HfPdSi (Pnma): reaching a target strain normal to the plane by varying the biaxial strain in the (001) plane

The strain normal to the plane of HfPdSi (Pnma) depends on the biaxial strain in the (001) plane. We look for the biaxial strain in the (001) plane that gives -1.04 %, within 0.20 %. For this we run PET-MAD-S 1.6 calculations in UPET. Settings in between cannot be run. The allowed settings are -3, -1.5, +1.5 and +3 %.

At +3 %, the first run gives -2.00 %. Our value is too low. It is known that a crystal that is stretched in a plane usually gets thinner across it. This points to -1.5 % as the next setting. With -1.5 %, the value is 1.09 %. Draw a straight line through the last two results. It meets the target near +1.6 %. The closest setting we can use is +1.5 %, which gives -1.04 %. The tolerance is met. The search took three runs in total.